For TiCdCl6 (single layer), the lattice parameter a depends on the share of Cl replaced by Br. Using PBEsol in VASP, we search for the share of Cl replaced by Br that gives 6.432 Å, within 0.006 Å. Consider only 0, 16.7, 83.3 and 100 %, since runs at any other setting are not possible here.

The first run, at 100 %, gives 6.714 Å.

At the outermost setting the value is too high. The remaining candidates all lie on one side, and the next is 83.3 %. This run gives 6.649 Å.

The line through the two most recent results meets the target at roughly 28 %. Rounded to an available setting, this is 16.7 %, giving 6.428 Å.

This meets the target of 6.432 Å within the tolerance. The search ends after three runs.